Which pressure gives FeC5O5 (C2/c) a lattice parameter c of 9.2150 Å, within 0.0200 Å? Runs with PET-MAD-S 1.6+D3(BJ) in UPET 0.3.1 are used to find it. Runs are available only at 0, 1, 2 and 3 GPa.

The search starts at 1 GPa. The result is 8.9726 Å. The last result was too low. The next setting was chosen on the side indicated by a known effect. That effect is that pressure usually shortens the lattice parameters. With 0 GPa, the value is 9.2171 Å. This is within the tolerance of the target, so the search stops. An exact value of 9.2150 Å would lie at about 0.01 GPa, by interpolation between the runs.